This entry searches 10 crystals of three elements for one with a minimum optical phonon frequency of 124.2 cm⁻¹, within 6.0 cm⁻¹. Each candidate is calculated in turn with GFN1-xTB in tblite 0.8.0. For every candidate, the mean atomic mass is known in advance. Here it is:

```
candidate,structure,mean atomic mass (u)
Ti6CN5,P2/m,30.77
Ti5C2N3,R-3m,30.54
Al4AsP3,R-3m,34.47
Si4Ge3Sn5,P3m1,76.98
SiGe4Sn,C2,72.89
Si3GeSn2,Imm2,65.72
Si2CN4,P2_1/m,17.74
B2AsN,P3m1,27.64
Si3Ge4Sn,Pmm2,61.69
Al6SbP5,P3m1,36.54
```

For crystals of three elements, earlier results point to a simple pattern: the mean atomic mass and the minimum optical phonon frequency tend to move in opposite directions. A higher mean atomic mass mostly means a lower minimum optical phonon frequency, and the choice follows from that.

A first calculation for Si3Ge4Sn yields a minimum optical phonon frequency of 47.1 cm⁻¹. Since the result is below the target, a crystal with a lower mean atomic mass comes next. Al4AsP3, at 34.47 u, gives 88.0 cm⁻¹. To bring the value up, a crystal with a lower mean atomic mass is needed. B2AsN, with a mean atomic mass of 27.64 u, gives 202.2 cm⁻¹. The last two results, joined by a straight line, suggest a mean atomic mass of about 32.30 u. Next is therefore Ti6CN5, at 30.77 u, the nearest remaining candidate, giving 125.5 cm⁻¹. That is close enough to 124.2 cm⁻¹, which makes this the crystal the search was after.